## Finding the share of N replaced by C at which Zr3HfN4 (Cmmm) reaches a given lattice parameter c

We seek the share of N replaced by C at which Zr3HfN4 (Cmmm) has a lattice parameter c of 3.3262 Å. A deviation of 0.0040 Å is accepted. The lattice parameter c is calculated with PET-MAD-S 1.6, using UPET 0.3.1. Calculations are available only at the following settings: 0, 25, 50, 75 and 100 %.

We begin at 75 %. The result is 3.2998 Å. This is too low. One run does not show which way to go. A second run is therefore made at 50 %. It gives 3.2824 Å.

The last step went the wrong way. The next run is at 100 %, on the other side. It gives 3.3272 Å. The target of 3.3262 Å is thus met. The search required three runs. By interpolation, the setting for exactly 3.3262 Å is about 99.1 %.